The goal is a volume per atom of 21.06 Å³ for PtSn3Se2S6 (Cm), with a tolerance of 0.08 Å³, and the setting we vary is the pressure. Each run is a PET-MAD-S 1.6+D3(BJ) calculation in UPET 0.3.1. We can only run the calculation at a fixed set of settings, namely 0, 1, 2 and 3 GPa.

So first we try 0 GPa. That gives 22.54 Å³. The current value is too high. It is known that pressure lowers the volume per atom. Following that, the next setting is 1 GPa, with a result of 21.93 Å³. Using a straight line through the two latest runs, we'd expect the target at about 2.4 GPa. We run the nearest setting, 2 GPa, and get 21.44 Å³. A straight line through the last two results hits the target at roughly 2.8 GPa. The nearest setting to that is 3 GPa, which gives 21.03 Å³. That meets the target of 21.06 Å³ within the tolerance. The search took four runs in total.